The question addressed here is what share of In replaced by Al gives InN (wurtzite) a density of 5.63 g/cm³, allowing a deviation of 0.20 g/cm³. It is answered by calculations with PET-OMAD-S in UPET. Runs can be carried out at 0, 33.3, 50, 83.3 and 100 % and at no other settings.

At 83.3 %, the initial calculation yields 4.13 g/cm³. This is below the target. Since a single run does not show which direction to take, a second run is made at 50 %, giving 5.53 g/cm³. This agrees with the target of 5.63 g/cm³ within the tolerance, and the search ends after two runs.